Finding the biaxial strain in the (001) plane that gives Ba2ZrTiO6 (P4/mmm) its target minimum direct gap

This part of the work searches over biaxial strain in the (001) plane for Ba2ZrTiO6 (P4/mmm) until its minimum direct gap matches 2.058 eV to within 0.006 eV, using revTPSS calculations in VASP 6.6.1. For the geometry, we relied on structures relaxed earlier with PBEsol. The available settings are -3, -1.5, 0, +1.5 and +3 %, and nothing in between can be run.

We started at 0 % and got 2.095 eV.

Since the value is too high and one run can't show the direction, we checked −3 % as well, which gives 2.122 eV.

A straight line through the last two runs reaches the target at about +4.1 %. The nearest setting we can use is +3 %, which gives 2.004 eV.

The target sits between the values at 0 % and +3 %. A run at +1.5 %, between those two, gives 2.060 eV.

That does it. At +1.5 % the result is 2.060 eV, which meets the target of 2.058 eV, after four runs in total.